Selecting one of the crystals that contain potassium by its formation energy

Aim: to find which of 12 crystals that contain potassium has a formation energy of -0.4790 eV/atom, within 0.1000 eV/atom. The formation energy is calculated with r2SCAN in the unnamed code, one candidate at a time.

Values of volume per atom from earlier calculations are given for all candidates in the table below.

| candidate | volume per atom (Å³) |
|---|---|
| K7LiO4 (P-43m) | 20.09 |
| KZnF3 (cubic perovskite) | 13.25 |
| KTe2O6 (Fd-3m) | 15.54 |
| K4Na4I3ClO2 (Amm2) | 29.78 |
| KSrZr2O6 (P4/mmm) | 14.44 |
| CsKTl2O2 (P-1) | 26.59 |
| KHf2FeO6 (Amm2) | 13.79 |
| KSc2TaO6 (P4mm) | 12.78 |
| KLaHf2O6 (Pmm2) | 13.90 |
| KEuCu5Pd5 (Cmm2) | 16.93 |
| CsRbK2Nb4O12 (I4/mmm) | 13.18 |
| KHgAs (P6_3/mmc) | 29.87 |

Earlier results for crystals that contain potassium show that those with a larger volume per atom mostly have a higher formation energy. This guides the choice of candidates.

The calculation of KHf2FeO6, as first candidate, yields -2.7304 eV/atom. The result falls short of the target. The next candidate therefore has a larger volume per atom: K4Na4I3ClO2 (29.78 Å³), which gives -1.5283 eV/atom. Too low. Moving to a larger volume per atom, the search takes KHgAs, whose volume per atom is 29.87 Å³, and obtains -0.4604 eV/atom. This crystal is therefore the one sought, and no further candidates are examined.